Bulk modulus as a selection criterion for crystals that contain tantalum

This entry seeks a crystal with a bulk modulus of 237.8 GPa, within 6.0 GPa, among 12 crystals that contain tantalum. Each candidate is calculated in turn with PET-MAD-S 1.6, using UPET. The following table gives, for each candidate, the formation energy as found in earlier calculations.

| candidate | structure | formation energy (eV/atom) |
|---|---|---|
| Ta2V3CN4 | I4/mmm | -1.025 |
| TaC | rock salt | -0.730 |
| TaNbSb2 | Imm2 | -0.077 |
| HfTi2TaN4 | Pmm2 | -1.758 |
| TaNb2CN2 | P3m1 | -1.077 |
| HfTiTa2N4 | Pmm2 | -1.629 |
| TiTa2VC2 | Pm | -0.703 |
| Ta2NbV2C5 | Cm | -0.655 |
| Mg2TaN3 | C2/m | -1.369 |
| Ta2Nb2P3N | C2 | -0.912 |
| TiTa2NbAl12 | Pmmm | -0.417 |
| Ta3Nb | Fm-3m | -0.002 |

The choice is guided by earlier results for crystals that contain tantalum, in which a higher formation energy is mostly accompanied by a lower bulk modulus.

The search begins with TaNbSb2, which gives 119.1 GPa. With the result below the target, Mg2TaN3 follows, having a formation energy of -1.369 eV/atom, which is lower. Its result is 188.7 GPa. The value lies below the target, so HfTi2TaN4, whose formation energy of -1.758 eV/atom is lower, is calculated next, giving 238.2 GPa. As the value meets the target of 237.8 GPa within the tolerance, the search ends with this crystal.